At which share of Ge replaced by Sn does the band gap of Ge3N4 (P6_3/m) reach 1.09 eV, within 0.09 eV? Calculations with PBEsol in the unnamed code answer the question. Calculations are available only at 0, 33.3, 66.7 and 83.3 %.

The first run, at 66.7 %, gives 0.53 eV. The result lies below the target. Since one run cannot show the direction, a second one is made at 83.3 %. It yields 0.27 eV. By a linear estimate from the last two runs, the target lies at about 31 %. The closest setting that can be used is 33.3 %, and it gives 1.13 eV. The result is within the tolerance, and with that the search is complete after three runs.

The runs are listed here in the order in which they were made.

| share replaced (%) | band gap (eV) |
|---|---|
| 66.7 | 0.53 |
| 83.3 | 0.27 |
| 33.3 | 1.13 |